Calculations at the PBEsol level in VASP were used to locate the pressure at which GaInN2 (P3m1) attains a minimum direct gap of 0.361 eV, to within 0.008 eV. Runs can be carried out only at 0, 3, 6 and 9 GPa, with no intermediate settings.

The first run, at 9 GPa, gives 0.472 eV. With the first run placed at one end of the range of settings and its result too high, all remaining candidates lie on a single side. Among them, 6 GPa comes next, and it gives 0.421 eV.

According to a linear estimate from the last two runs, the target is reached at about 2.5 GPa. At 3 GPa, the closest available setting, we find 0.364 eV. This agrees with the target of 0.361 eV within the tolerance, and the search therefore ends here.